# Selecting from crystals of space group P4/mmm that contain nitrogen by density

Of 13 crystals of space group P4/mmm that contain nitrogen, the aim was to identify one with a density of 4.82 g/cm³, to within 0.30 g/cm³. The density was obtained with r2SCAN in VASP 6.6.1, candidate by candidate. The search made use of the mean atomic mass, known for every candidate, as listed in the following table.

| candidate | mean atomic mass (u) |
|---|---|
| NaN3 | 16.25 |
| La2AsN | 91.69 |
| ZrNbN2 | 53.04 |
| TiNbN2 | 42.20 |
| HfCrN2 | 64.62 |
| Y2PN | 55.70 |
| HfNbCN | 74.35 |
| Zn3BN3 | 35.57 |
| YSc5N6 | 33.14 |
| HfNbN2 | 74.85 |
| LaMgNO | 48.31 |
| HfInN2 | 80.33 |
| TaNbCN | 74.97 |

Earlier results for crystals of space group P4/mmm that contain nitrogen showed that those with a higher mean atomic mass mostly had a higher density, and this guided the choice of candidates.

The search began with TaNbCN, which gave 11.38 g/cm³.

The value exceeded the target, and YSc5N6, whose mean atomic mass of 33.14 u was lower, was calculated next. It gave 4.56 g/cm³.

This was the crystal that had been sought, and the search ended there.